For SrTiO3 (P4mm), we want a lattice parameter a of 3.88 Å (within 0.01 Å) and ask which pressure gives it. Calculations with PBEsol in Quantum ESPRESSO were used to find out. Only the settings 0, 5, 10, 15 and 20 GPa were possible for the runs.

We started at 5 GPa and got 3.86 Å. Our current value is too low. From physics we expect that pressure usually shortens the lattice parameters. Following that, we chose 0 GPa, and it gave 3.89 Å. This is close enough to 3.88 Å, and we are done after two runs.